This section determines the biaxial strain in the (100) plane for which Cu2HgGeS4 (I-42m) attains a density of 5.533 g/cm³, to within 0.007 g/cm³, using PBEsol calculations in GPAW 26.7.0. For this question, the available settings are -2, -1, 0, +1 and +2 %. Runs at any setting in between cannot be made.

As a starting point, a run at 0 % yields 5.584 g/cm³. So far the value is too high. Since stretching a crystal usually lowers its density, the next setting should lie on the side that corrects this, and +2 % was chosen. It gave 5.512 g/cm³.

The last two runs define a straight line that crosses the target at about +1.4 %. Of the available settings, +1 % is closest, and it yields 5.547 g/cm³. The search ends without a setting that meets the target of 5.533 g/cm³. It lies between the results of +1 % and +2 %, two neighbouring settings, and neither is close enough. The nearer one is +1 %, which gives 5.547 g/cm³. Joining the two results by a straight line, one would expect to reach the target at about +1.4 %.